Choosing a crystal with a set maximum zone-centre phonon frequency without LO shift from a group of crystals that contain bromine

The question was which of 14 crystals that contain bromine would reach a maximum zone-centre phonon frequency without LO shift of 208.7 cm⁻¹, to within 20.0 cm⁻¹. To answer it, the maximum zone-centre phonon frequency without LO shift was calculated for one candidate after another with PBEsol, using VASP.

For all candidates, the mean atomic mass was already available, as shown in the table.

| candidate | structure | mean atomic mass (u) |
|---|---|---|
| Li2PdBr4 | P4/mmm | 62.8 |
| Ag3BrCl2 | I4/mmm | 79.1 |
| CsCdI2Br | Pmmm | 115.8 |
| NaCdHBr2 | Pmmm | 59.2 |
| Na5Br2Cl3 | C2/m | 38.1 |
| Cs2SnBr6 | Fm-3m | 96.0 |
| BaNa4S2Br2 | P4/mmm | 50.4 |
| NaYAsBr | P4/mmm | 66.7 |
| Co2BrN | P-4m2 | 52.9 |
| Rb2TeBr6 | Fm-3m | 86.4 |
| AgAuBr2 | R3m | 116.2 |
| TlBiBr4 | Cmmm | 122.2 |
| NaSr2BrO6 | Fm-3m | 37.4 |
| CsBaBr3 | Pnma | 102.0 |

Among crystals that contain bromine, a higher mean atomic mass had mostly come with a lower maximum zone-centre phonon frequency without LO shift in earlier results, so this trend was followed when picking candidates. First, NaCdHBr2 was calculated, giving a maximum zone-centre phonon frequency without LO shift of 1582.7 cm⁻¹. Since the result was above the target, I moved to a higher mean atomic mass and took TlBiBr4 (122.2 u). This gave 156.8 cm⁻¹. A straight line through the last two results put the target at a mean atomic mass of about 119.9 u. Of the remaining candidates, AgAuBr2 came closest, with 116.2 u, and it gave 131.9 cm⁻¹. Against the rule of thumb, AgAuBr2 took the result further from the target. The mean atomic mass was clearly not the only thing that counted, and the search went on. Because the result was too low, the search turned to a lower mean atomic mass. CsCdI2Br, with a mean atomic mass of 115.8 u, gave 159.6 cm⁻¹. Since the result was below the target, I moved to a lower mean atomic mass and took CsBaBr3 (102.0 u). This gave 146.9 cm⁻¹. With CsBaBr3, the value moved away from the target instead of toward it. This showed that the mean atomic mass alone did not decide the result, and the search was continued. To bring the value up, a candidate with a lower mean atomic mass was needed. The choice was Cs2SnBr6, at 96.0 u, and its result was 205.9 cm⁻¹. Since this was close enough to 208.7 cm⁻¹, this crystal was the one looked for and the search ended after six runs.